At which pressure does the density of Zn3Cd3SeS5 (Pmm2) reach 6.127 g/cm³, within 0.030 g/cm³? This section answers the question with PBEsol calculations in the unnamed code. Calculations are available only at 0, 4, 8 and 12 GPa.

The initial run is made at 12 GPa and gives 6.537 g/cm³. It is known that pressure raises the density. Given a result that is too high, the search continued with 8 GPa, which gave 6.338 g/cm³. A linear estimate from the last two runs places the target near 3.8 GPa. The closest setting that can be used is 4 GPa, and it yields 6.117 g/cm³. This meets the target 6.127 g/cm³ within the tolerance, and no further run is needed.